For GaN (wurtzite), the biaxial strain in the (0001) plane giving a minimum direct gap of 3.251 eV, within 0.004 eV, is located through G0W0@PBEsol calculations in VASP. The calculations used structures previously relaxed with PBEsol. Permitted settings for the runs are -3, -2, -1 and 0 %. Intermediate values are not available.

A first calculation at 0 % yields 3.146 eV. The opening run at the end of the available range fell short of the target. With one side excluded, -1 % is tried next. It gives 3.212 eV. The last two runs, joined by a straight line, meet the target at roughly -1.6 %. The next run is at -2 %: 3.248 eV. The target is met within the tolerance, which ends the search.